Among 8 crystals of space group P-3m1 that contain platinum, the one with an elastic constant C44 of 37 GPa, within 1 GPa, is sought. The elastic constant C44 is calculated for one candidate at a time, with PBEsol in VASP.

For each candidate, volume per atom has already been calculated. The results are given in the table.

| candidate | volume per atom (Å³) |
|---|---|
| PdPtTe4 | 24.091 |
| Ga3Pt2 | 16.271 |
| K2PtC2 | 23.437 |
| Rb2PtSi2 | 39.715 |
| Cs2PtC2 | 28.220 |
| PdPtTe2 | 21.217 |
| Rb2PtC2 | 25.729 |
| CuPtSb2 | 19.845 |

For crystals of space group P-3m1 that contain platinum, earlier results indicate that a larger volume per atom mostly goes with a lower elastic constant C44. The candidates are chosen with this in mind.

The first candidate is Cs2PtC2. Its elastic constant C44 comes out as 5 GPa.

Too low a value is found. Next comes Ga3Pt2, whose volume per atom is smaller, at 16.271 Å³. The result is 49 GPa.

The last two results are joined by a straight line. It meets the target near a volume per atom of 19.530 Å³. So CuPtSb2 is taken, at 19.845 Å³, and gives 34 GPa.

Among the untried candidates, none has a volume per atom between 16.271 Å³ and 19.845 Å³. This interval is where the wanted crystal is expected, given the results so far and the search rule. The search is therefore ended without a hit. The closest value was 34 GPa, for CuPtSb2.